The question here concerns WO3 (ReO3 type): for what share of W replaced by Mo is its lattice parameter c equal to 6.5882 Å, within 0.0020 Å? I address it with PET-OMAD-S, as implemented in UPET. Calculations are available only at the following settings: 0, 33.3, 66.7 and 100 %.

A first calculation at 0 % yields 6.5933 Å. I began at one end of the range of settings, and the result there was too high. All remaining candidates lie on the opposite side, so the second run uses 66.7 %. It gives 6.5768 Å. The straight line through the previous two results meets the target near 21 %. I chose 33.3 % as the closest setting and obtained 6.5853 Å. Between 0 % and 33.3 %, which are adjacent among the available settings, the result passes through 6.5882 Å, but neither setting gives a value within the tolerance. I therefore report 33.3 % as the closest, with 6.5853 Å. Linear interpolation places the target at about 21 %.